Task: find which of 10 crystals of three elements has a band gap of 4.88 eV, within 0.20 eV. The band gap is calculated for one candidate at a time, with HSE03 in VASP 6.6.1. The input structures had already been relaxed using PBEsol. For every candidate, the mean atomic mass is known in advance. It is given below.

```
candidate        mean atomic mass (u)
KAgTe (P4/nmm)                   91.5
Pb3SeS2 (P-3m1)                 127.4
Al2SbAs (R3m)                    62.7
MgZnTe2 (P3m1)                   86.2
Pb4SeS3 (R-3m)                  125.5
Si3GeO8 (C2)                     23.7
Cu2SnS3 (Cm)                     57.0
LiCoO2 (P6_3mc)                  24.5
CaMg3O4 (Pm-3m)                  22.1
Al2PN (Pmc2_1)                   24.7
```

The choice follows a trend seen in earlier results. For crystals of three elements, those with a higher mean atomic mass mostly have a smaller band gap.

1. Start: Pb4SeS3, with a band gap of 0.60 eV.
2. The result is below target. We move to a lower mean atomic mass and pick Cu2SnS3 (57.0 u). Result: 0.00 eV.
3. The run on Cu2SnS3 did not follow the mean atomic mass trend. The result moved away from the target. The search goes on. To bring the value up, CaMg3O4 follows, whose mean atomic mass of 22.1 u is lower. Result: 5.01 eV.

This crystal fits the target 4.88 eV. The search ends here, after three runs.